### Finding the share of Bi replaced by Y at which BiCl3 (ReO3 type) reaches a target density

This section seeks the share of Bi replaced by Y that brings the density of BiCl3 (ReO3 type) to 2.91 g/cm³, within 0.04 g/cm³. The calculations are done with LDA in SIESTA. Within this work, runs are possible at 0, 25, 50 and 75 % and at no other settings.

Starting at 25 %, the calculation gives 3.16 g/cm³. Since the value is too high and one run alone cannot show the direction, a second run follows at 50 %, giving 2.91 g/cm³. Here the tolerance is met, and the search stops after two runs in total.